The question addressed is which share of Co replaced by Mn brings the lattice parameter b of CoB (Pnma) to 3.038 Å, within 0.007 Å. Answers are obtained from SevenNet-0 calculations carried out in SevenNet 0.13.0. Calculations are available only at the following settings: 0, 25, 50, 75 and 100 %.

The search begins at 75 %, where the result is 2.959 Å. The value is too low. Since one run alone does not indicate the direction, a further calculation is performed at 50 %. It yields 2.967 Å. The last step moved in the right direction but not far enough. The next run is therefore made further on, at 0 %, and gives 3.066 Å. Drawing a straight line through the two most recent points, one expects the target at roughly 14 %. The run at 25 %, the nearest available setting, gives 3.037 Å. The result lies within the tolerance, so the search is concluded.

All runs of this study are tabulated below in the order of their execution.

| share replaced (%) | b (Å) |
|---|---|
| 75 | 2.959 |
| 50 | 2.967 |
| 0 | 3.066 |
| 25 | 3.037 |